Which of 13 crystals that contain sulfur has a mean nearest-neighbour distance of 2.89 Å, within 0.02 Å? We calculate the mean nearest-neighbour distance with r2SCAN+D3(BJ) in VASP, one candidate at a time.

We do not need to calculate the mean atomic mass. It is known for all candidates:

| candidate | structure | mean atomic mass (u) |
|---|---|---|
| Hf3TiS8 | P2/m | 70 |
| HfTiVTe2S4 | Cm | 73 |
| Sn3Se4S2 | P-1 | 82 |
| Mo4Te5S3 | Pm | 93 |
| SiS2 | P2_1/c | 31 |
| W2Mo2Se7S | P3m1 | 95 |
| HfSeS | P2/m | 97 |
| Bi3SbTe2Se2S2 | Cm | 123 |
| Hf4Te5S3 | Cm | 121 |
| Ti4Se7S | P3m1 | 65 |
| Bi6Te3Se4S2 | Cm | 134 |
| Re2Mo2Se7S | P3m1 | 96 |
| WMo3Se2S6 | Cm | 68 |

Earlier results give us a rule of thumb for crystals that contain sulfur. When the mean atomic mass is higher, the mean nearest-neighbour distance is mostly larger too. This guides which candidate we try.

First candidate: Hf4Te5S3. Its mean nearest-neighbour distance is 2.67 Å. The result is too low. We move to a higher mean atomic mass and take Bi6Te3Se4S2 (134 u). It gives 2.89 Å. That is close enough to 2.89 Å. This crystal is the one we wanted.